We search 9 crystals that contain germanium for a shear modulus of 28.74 GPa, within 3.00 GPa. Candidates are calculated one by one with PBEsol in VASP 6.6.1.

The volume per atom of every candidate is known from earlier calculations. The table lists them.

<table>
<tr><th>candidate</th><th>volume per atom (Å³)</th></tr>
<tr><td>Si3Ge2Sn (P3m1)</td><td>23.06</td></tr>
<tr><td>NbRhGe (half-Heusler)</td><td>17.17</td></tr>
<tr><td>Ca2HfGeO6 (Fm-3m)</td><td>11.78</td></tr>
<tr><td>CsGeCl3 (cubic perovskite)</td><td>28.30</td></tr>
<tr><td>Si2GeC (I-42d)</td><td>14.82</td></tr>
<tr><td>Hf3Ge (Pm-3n)</td><td>19.29</td></tr>
<tr><td>SrRh2Ge2 (I4/mmm)</td><td>18.60</td></tr>
<tr><td>CsGeF3 (R3c)</td><td>20.86</td></tr>
<tr><td>Zn3Si2GeC3S3 (P31m)</td><td>14.20</td></tr>
</table>

For crystals that contain germanium, earlier results show that a larger volume per atom mostly goes with a lower shear modulus. This guides the choice.

1. The first candidate is Si2GeC. Its shear modulus comes out as 96.58 GPa.
2. We need to come down, so we choose CsGeCl3, whose volume per atom is larger, at 28.30 Å³. This gives 16.75 GPa.
3. This lies below the target. We move to a smaller volume per atom and pick Si3Ge2Sn (23.06 Å³). It gives 47.85 GPa.

After three runs, no crystal reached the target of 28.74 GPa. The results and the search rule point to a volume per atom between 23.06 Å³ and 28.30 Å³. None of the untried candidates falls there. The closest was CsGeCl3, with 16.75 GPa.